For GeSn (zinc blende), we search for the pressure that gives a maximum zone-centre phonon frequency without LO shift of 228.9 cm⁻¹ within 2.0 cm⁻¹. The calculations use PBE in GPAW 26.7.0. Calculations are possible at 0, 1.5, 3, 4.5 and 6 GPa and at no intermediate or further settings.

We start at 0 GPa and obtain 218.3 cm⁻¹. A first result below the target at the outermost setting leaves only one direction open. The search therefore turns to 3 GPa and finds 236.2 cm⁻¹.

From a linear estimate through the last two runs, the target lies at about 1.8 GPa. The closest setting we can use is 1.5 GPa, which gives 227.6 cm⁻¹. This lies within the tolerance of the target, so the search ends.